## Finding the biaxial strain in the (0001) plane that gives LaYAl2O6 (R32) a chosen strain normal to the plane

At which biaxial strain in the (0001) plane does the strain normal to the plane of LaYAl2O6 (R32) reach -0.4 %, to within 0.1 %? Calculations with PBEsol in VASP 6.6.1 are used to find out. Only the settings -2, -1, +1 and +2 % are available for calculation.

The search starts at +2 %. The result there is -1.0 %. So far the result is too low. Given that a crystal that is stretched in a plane usually gets thinner across it, the setting on the side indicated is -1 %, and it yields 0.5 %. A linear estimate from the last two runs puts the target at roughly +0.8 %. We therefore run at +1 %, the closest available setting, and obtain -0.5 %. That is close enough to the target to count, and the search ends here.